### Matching a wanted elastic constant C11 among crystals of space group P3m1 that contain nitrogen

Among 13 crystals of space group P3m1 that contain nitrogen, we search for one with an elastic constant C11 of 446.75 GPa, within 20.00 GPa, calculating each candidate in turn with MACE-MPA-0 in MACE 0.3.16. Earlier calculations already give the formation energy of each candidate, listed below.

| candidate | formation energy (eV/atom) |
|---|---|
| ZrTiCrN3 | -1.29 |
| Al2Ga3InN6 | -0.69 |
| ZrHfTiN3 | -1.76 |
| TiWN | -0.81 |
| ZrTiMoN3 | -1.22 |
| Al6AsP2N3 | -0.75 |
| Ta3Nb3V2N8 | -1.01 |
| TiVCN | -0.99 |
| ZrTiWN3 | -1.16 |
| AlIn3P3N | -0.18 |
| AlGa2BN4 | -0.65 |
| TaCrMo2N4 | -0.57 |
| Ga2AsN | -0.14 |

Earlier results for crystals of space group P3m1 that contain nitrogen show that those with a higher formation energy mostly have a lower elastic constant C11. This trend guides the choice of candidates.

ZrTiCrN3 goes first, with an elastic constant C11 of 389.91 GPa.

Since the value lies below the target, we choose ZrHfTiN3 for its lower formation energy, -1.76 eV/atom. Its result is 438.19 GPa.

This is the crystal the search is after, found after two runs.